Locating the biaxial strain in the (0001) plane that sets the volume per atom of MgZnO2 (R-3m)

The question was at which biaxial strain in the (0001) plane the volume per atom of MgZnO2 (R-3m) comes to 9.81 Å³, within 0.02 Å³. We answered it with PBEsol calculations in VASP. The accessible settings are restricted to -1, 0, +1 and +2 %.

A first calculation at 0 % yielded 9.54 Å³. So far the result is too low. It is known that stretching a crystal usually gives it more volume. The search therefore moves to +1 %. There the value is 9.67 Å³.

A linear estimate from the last two runs places the target near +2.1 %. We used the nearest available setting, +2 %, and obtained 9.80 Å³. This meets the tolerance. In total, the search required three runs.